I search for the pressure that gives AlBN2 (Pmma) a lattice parameter b of 2.7257 Å, within 0.0010 Å. The runs use rev-vdW-DF2 in VASP 6.6.1. Keep in mind that the setup allows 0, 1.5, 3 and 4.5 GPa and nothing else.

My first run is at 3 GPa. It gives 2.7348 Å. At this point the result is too high, and pressure usually shortens the lattice parameters. That points to 4.5 GPa, and the run there gives 2.7260 Å. This meets the target 2.7257 Å within the tolerance, so no further runs are needed.